This part of the data set asks at which thickness of a film with (10-10) faces the minimum direct gap of GaAs (wurtzite) reaches 3.07 eV, within 0.07 eV. The answer comes from calculations with GLLB-SC in GPAW. Before these calculations, all structures were relaxed with a different method, LDA. The data set contains runs for 3.4, 6.9, 10.3 and 13.7 Å, and for no other settings.

The first run, at 13.7 Å, gives 1.66 eV.

The first run used a setting at one end of the available range, and its value came out too low. Only settings on one side of it remain, so the next run uses 6.9 Å. It gives 1.94 eV.

The direction was right, but the step was too short. The next run, at 3.4 Å, gives 3.07 eV.

Since this falls within the tolerance, the search is complete.